# Selecting the strain along [110] under uniaxial stress for a given volume per atom in ScN (rock salt)

The aim is to determine the strain along [110] under uniaxial stress at which the volume per atom of ScN (rock salt) reaches 11.233 Å³ to within 0.020 Å³. The question is addressed through calculations with SCAN in VASP 6.6.1. Runs were possible at -2.4, -1.2, 0, +1.2 and +2.4 % only, and the discussion below is confined to these settings.

As a starting point, the calculation at 0 % gives 11.343 Å³. At -1.2 %, the calculation gives 11.299 Å³. This setting was selected because the preceding value was too high and because stretching a crystal usually gives it more volume. From the last two runs, a linear estimate gives about -3.0 %. Of the available settings, -2.4 % lies closest, and it yields 11.220 Å³. This meets the target: at -2.4 %, the value is 11.220 Å³, after three runs in total.